### Setting the volume per atom of NbCu2BrN2 (P-6m2) by varying the biaxial strain in the (10-10) plane

For NbCu2BrN2 (P-6m2), the volume per atom depends on the biaxial strain in the (10-10) plane. The aim is a volume per atom of 13.02 Å³, within 0.04 Å³. We calculate it with PET-MAD-S 1.6 in UPET 0.3.1. Only the settings 0, +1.5, +3 and +4.5 % can be computed. Values between them are not available.

At +1.5 %, the starting point, the value is 13.24 Å³. The current value is too high. We recall that stretching a crystal usually gives it more volume. This points to 0 % as the next setting, and the calculation gives 13.02 Å³. This lies within the tolerance of the target, so the search ends.